The question addressed is which of 10 crystals of space group I-42d that contain phosphorus has a shear modulus of 37.87 GPa, within 2.00 GPa. The shear modulus is calculated one candidate at a time with PET-OMAD-S in UPET. Earlier calculations provide the formation energy of every candidate, as shown below.

| candidate | formation energy (eV/atom) |
|---|---|
| ZnGeP2 | −0.209 |
| CuGeP2 | −0.054 |
| ZnSiP2 | −0.320 |
| Si2BP | −0.192 |
| CdGeP2 | −0.097 |
| CuPN2 | −0.285 |
| GaAlP2 | −0.482 |
| In2AsP | −0.200 |
| ZnSnP2 | −0.185 |
| Al2AsP | −0.499 |

Earlier results for crystals of space group I-42d that contain phosphorus show that those with a higher formation energy mostly have a lower shear modulus. This trend is used to guide the choice of candidates. A first calculation was made for ZnGeP2, giving 47.01 GPa. Since the result was too high, ZnSnP2 was chosen next for its higher formation energy of −0.185 eV/atom. A value of 35.94 GPa was obtained. Since this crystal meets the target, it is taken as the result of the search, which required two runs.